Finding the pressure that gives ZnCu2SnO4 (P-3m1) a chosen lattice parameter c

The lattice parameter c of ZnCu2SnO4 (P-3m1) is to be brought to 11.31 Å, within 0.01 Å, by choosing the pressure. Rigid-ion Morse calculations in LAMMPS 22 Jul 2025 are used. Calculations are available only at 0, 2, 4 and 8 GPa.

A first calculation at 4 GPa yields 11.36 Å. So far the value was too high. The search moved to 8 GPa because pressure usually shortens the lattice parameters. This run gave 11.31 Å. The value is within the tolerance of the target, so the search stopped.